The aim was a lattice parameter a of 3.8221 Å for Bi2O3 (P-3m1), to within 0.0010 Å, by adjusting the pressure. The calculations used PET-OMAD-S in UPET. No settings other than 0, 1.5, 3 and 4.5 GPa can be used for the runs.

At 0 GPa, the calculation gives 3.8417 Å. At this point the result is too high. It is known that pressure usually shortens the lattice parameters, so the search moves to 3 GPa. This gives 3.8220 Å. That is close enough to the target of 3.8221 Å, and the search concludes after two runs. If one interpolates between the runs, a value of exactly 3.8221 Å corresponds to about 2.98 GPa.